The band gap of MoSnS4 (P-6m2) should reach 0.47 eV within 0.01 eV. The strain along [0001] under uniaxial stress is varied to find the point. Method: G0W0@PBE, program: ABINIT 10.8.3. Structures come from an earlier relaxation with PBE+D3(BJ). The available settings are 0, +1.5, +3 and +4.5 %. No others can be run.

First setting 0 %. The value comes out as 0.43 eV. Run one was at an extreme setting. The value was below the target. Only one direction is left to search. +3 % was tried next. Result: 0.49 eV. The last two points on a straight line give about +2.0 % for the target. The run goes to +1.5 %, the nearest option, and gives 0.47 eV. The value is within the tolerance. The target was 0.47 eV. Runs made: three runs.

The runs described so far are collected in the table below, first to last.

| strain (%) | band gap (eV) |
|---|---|
| 0 | 0.43 |
| 3 | 0.49 |
| 1.5 | 0.47 |